We search 11 crystals of space group P3m1 for an elastic constant C33 of 110.5 GPa within 4.0 GPa. The elastic constant C33 of each candidate is calculated separately with PET-MAD-S 1.6 in UPET. Previous calculations give the mean nearest-neighbour distance of all candidates. They are shown in the following table.

```
candidate   mean nearest-neighbour distance (Å)
Al3In3Sb5P                                 2.67
AlIn3SbAs3                                 2.62
AuPdSnSb                                   2.76
CdPbTe2                                    2.91
TaNb2VN4                                   2.18
Al2BAs3                                    2.27
LuZnAgP2                                   2.55
In6SbAs3P2                                 2.62
Si5Ge6Sn                                   2.42
Zn2SeS                                     2.37
LaAlGaSb3                                  2.75
```

The choice of candidates is guided by earlier results for crystals of space group P3m1. In these, the elastic constant C33 is mostly lower when the mean nearest-neighbour distance is larger. The first candidate is LaAlGaSb3, with an elastic constant C33 of 92.9 GPa. The value lies below the target. The next choice is Al3In3Sb5P, with a smaller mean nearest-neighbour distance of 2.67 Å. It gives 99.6 GPa. Drawing a straight line through the last two results gives a mean nearest-neighbour distance near 2.54 Å. LuZnAgP2, with a mean nearest-neighbour distance of 2.55 Å, is the nearest candidate left and yields 151.7 GPa. Too high a result calls for a larger mean nearest-neighbour distance. The candidate AlIn3SbAs3, at 2.62 Å, gives 112.9 GPa. This crystal meets the target within the tolerance. The search is complete.